Suppose we need the density of Si5Sn (I-4m2) to be 3.113 g/cm³, to within 0.010 g/cm³. At which biaxial strain in the (001) plane does that happen? Calculations with r2SCAN in VASP can tell us. In this tutorial, the only settings we can run are -3, -1.5, 0, +1.5 and +3 %.

As a first run, we take 0 %. This gives 3.223 g/cm³.
So far the value is too high. Since stretching a crystal usually lowers its density, the next setting should lie on the side this points to, so we try +1.5 %. It gives 3.164 g/cm³.
A straight line through the last two runs reaches the target at about +2.8 %. The nearest available setting is +3 %, which gives 3.109 g/cm³.
That is within the tolerance of the target, so the search is finished.